Using VASP 6.6.1 with mBJ, we calculate the minimum direct gap of 12 crystals of space group Cm one at a time until one comes within 0.100 eV of 3.258 eV. We used crystal structures relaxed earlier with r2SCAN. We already know the mean atomic mass of each candidate, collected in the table below.

| candidate | mean atomic mass (u) |
|---|---|
| B3SbAsP | 43 |
| Zn5Se2S3 | 58 |
| Sn7Te3Se3S | 106 |
| MgZnO2 | 30 |
| Y3Sc2In3N8 | 51 |
| Al3InN4 | 31 |
| Ge2Sb2Se5 | 87 |
| Al3SbAsP | 51 |
| Al3GaS6 | 34 |
| Ga3SbAsP | 73 |
| TaNb5N6 | 61 |
| Zn2Cd3Se2S3 | 72 |

The choice is guided by earlier results for crystals of space group Cm: those whose mean atomic mass is higher mostly have a minimum direct gap that is smaller. The search opens with B3SbAsP, and its minimum direct gap is 1.465 eV. The value falls short, so we move to MgZnO2, with a lower mean atomic mass of 30 u, and obtain 3.911 eV. From a linear estimate based on the last two results, the target lies at a mean atomic mass of about 33 u. Among those left, Al3GaS6 is nearest (34 u) and gives 2.709 eV. The last result is too low, which points to a crystal with a lower mean atomic mass. For Al3InN4, with 31 u, we get 3.218 eV. So this crystal is the one sought, found in four runs.